**In search of the right share of Bi replaced by Sb: the lattice parameter c of Bi2Te3 (C2/m)**

For Bi2Te3 (C2/m), I searched for the share of Bi replaced by Sb that sets its lattice parameter c to 10.4062 Å, within 0.0030 Å, using PET-OMat-S+D3(BJ) in UPET. I could only run the calculations at 0, 25, 50 and 75 %, so the answer has to come from those settings.

At 75 %, the result is 10.3584 Å. Because I had started at an extreme setting and fallen short, there was only one direction left to go. I moved to 50 % and obtained 10.3923 Å. I moved the right way but fell short, so next came 25 %, which gives 10.3957 Å. Still not there, although the trend is right. A step further, to 0 %, gives 10.4126 Å. No available setting meets the target of 10.4062 Å within the tolerance. It sits between the results for 0 % and 25 %, which are neighbours, and the nearer one is 0 % at 10.4126 Å. Interpolating linearly between the two puts the target at about 9 %.

For completeness, here are all the runs described above, in the order I made them.

```
share replaced (%)    c (Å)
75                  10.3584
50                  10.3923
25                  10.3957
0                   10.4126
```